Here is how I searched 8 sheets that contain tellurium for an electron affinity of 4.41 eV, within 0.02 eV. The runs used PBE+D3 in CP2K 2026.2, one candidate at a time. Before these runs, the structures were relaxed with a different method, PBE+D3(BJ).

From earlier calculations, the candidates have the following band gaps.

| candidate | form | band gap (eV) |
|---|---|---|
| Bi4Te5Se | 2 layers | 0.531 |
| Bi2Te3 | 2 layers | 0.570 |
| In2Sb2Te3Se3 | 2 layers | 0.365 |
| Bi2Sb4Te3Se6 | 2 layers | 0.502 |
| BiSb3Te6 | single layer | 0.816 |
| GaTe | 3 layers | 0.493 |
| Ga2TeSe | 2 layers | 1.004 |
| InTe | turned 180°, Te over In | 0.966 |

Earlier results help here. For sheets that contain tellurium, those with a larger band gap mostly show a smaller electron affinity. So the band gap guides the search.

I started with Ga2TeSe, which gave 3.90 eV. Too low. Next was Bi4Te5Se, with a smaller band gap of 0.531 eV. The result was 4.42 eV. This one fits, so I stopped here.